# Selecting among bismuth-doped crystals that contain tin by substitution energy

To find which of 10 bismuth-doped crystals that contain tin has a substitution energy of 0.75 eV within 0.10 eV, candidates are calculated singly with PBEsol in VASP.

For each candidate, the change in volume per atom is known from earlier calculations:

| candidate | crystal structure | defect | change in volume (%) |
|---|---|---|---|
| CdSnS3 | R32 | Bi-doped, cell of 30 atoms | 1.53 |
| Mg2GeSnO6 | R3 | Bi-doped, cell of 40 atoms | 4.03 |
| Sc2ZnSnO6 | R3 | Bi-doped, cell of 40 atoms | 1.59 |
| SnSiO4 | Cmmm | Bi-doped, +2% biaxial strain in the (001) plane, cell of 24 atoms | 1.97 |
| Si2GeSnO8 | Pm | Bi-doped, cell of 48 atoms | 1.79 |
| MgZnSn2O6 | R3 | Bi-doped, cell of 40 atoms | 1.47 |
| Sn4Pb2Te3Se3 | P2/m | Bi-doped, cell of 24 atoms | 0.14 |
| SnPbTe2 | P4/mmm | Bi-doped, cell of 32 atoms | -0.31 |
| Si6SnC | R3m | Bi-doped, cell of 32 atoms | 0.72 |
| Ge7Sn | P3m1 | Bi-doped, cell of 32 atoms | 1.05 |

Earlier results for bismuth-doped crystals that contain tin show that those with a larger change in volume per atom mostly have a higher substitution energy. This trend guided the choice of candidates.

A first calculation for Bi-doped Mg2GeSnO6 yields 3.52 eV. The target lies below this value, so Bi-doped MgZnSn2O6, at a smaller change in volume per atom of 1.47 %, is calculated next: 2.77 eV. With the value too high, the next candidate is Bi-doped Sn4Pb2Te3Se3, with a smaller change in volume per atom (0.14 %). It yields 0.77 eV. This crystal meets the target of 0.75 eV, so the search stops here.